The goal is a band gap of 1.28 eV, within 0.10 eV, and the candidates are 13 crystals that contain magnesium. Calculations with rVV10 in VASP are done for one candidate at a time. The table below lists the volume per atom of every candidate, taken from earlier calculations.

```
candidate          volume per atom (Å³)
LuMg6Sc (P-6m2)                   23.31
MgGa2Se4 (R-3m)                   25.24
MgPSe3 (R-3)                      24.44
Mg2Al2Se5 (P-3m1)                 24.06
MgBe3C8 (Immm)                    10.67
MgO (P4/mmm)                      15.73
MgH2O2 (P-3m1)                     8.11
MgHfO3 (I4/mcm)                   12.54
Mg3BeC8 (Immm)                    12.15
MgS (zinc blende)                 22.94
Mg2AsPSe6 (R3)                    25.09
MgGe2SnO4 (Amm2)                  16.57
MgCd3Sn2O6 (P4mm)                 16.86
```

For crystals that contain magnesium, earlier results indicate that the band gap is mostly smaller where the volume per atom is larger. The choice of candidates follows this trend.

Starting with MgCd3Sn2O6, the calculated band gap is 0.00 eV. Since the value is too low, the next choice is MgBe3C8, with a smaller volume per atom of 10.67 Å³. The result is 2.00 eV. A linear estimate from the last two results places the target near a volume per atom of 12.90 Å³. The closest remaining candidate is MgHfO3 (12.54 Å³), which gives 1.90 eV. The result is above the target. We therefore move to a crystal with a larger volume per atom, namely MgO (15.73 Å³), which gives 1.54 eV. A straight line through the last two results puts the target at a volume per atom of about 18.03 Å³. Of the candidates left, MgGe2SnO4 comes nearest, at 16.57 Å³, and it gives 1.25 eV. With this result, the search for a crystal near 1.28 eV is complete.